This section seeks, among 15 crystals that contain scandium, one whose band gap is 2.8 eV within 0.2 eV. Each candidate is calculated in turn with r2SCAN in GPAW 26.7.0. For each candidate, the formation energy is already known from earlier calculations and is given in the following table.

| candidate | formation energy (eV/atom) |
|---|---|
| ScAs2S4I (P4/mmm) | -0.574 |
| LuScTi2O7 (C2/m) | -3.566 |
| ScCuS2 (I-42d) | -1.373 |
| LaYSc2O6 (P4/mmm) | -3.514 |
| ScIn2N3 (Cmc2_1) | -0.690 |
| CsScTl2F6 (I4/m) | -3.047 |
| Y3Sc3FeP2 (Amm2) | -0.731 |
| ScMn3S4 (Pm-3m) | -1.313 |
| YSc3Al2N6 (Cm) | -1.717 |
| ScTa2InO8 (P2) | -3.050 |
| Sc2TaNbO8 (C222) | -3.396 |
| ScAl2BiO6 (P-3m1) | -2.766 |
| ScAlBN3 (P-3m1) | -0.715 |
| Ba2ScNbO6 (Fm-3m) | -3.418 |
| Sc3B5As8 (Pm) | -0.243 |

Within crystals that contain scandium, earlier results show that the band gap is mostly smaller where the formation energy is higher. This tendency guides the selection.

A first calculation for ScAlBN3 yields 1.4 eV. The result is too low, so the next candidate should have a lower formation energy: YSc3Al2N6, at -1.717 eV/atom, which gives 2.7 eV. Since the result is close enough to the target of 2.8 eV, this is the crystal sought, found after two runs.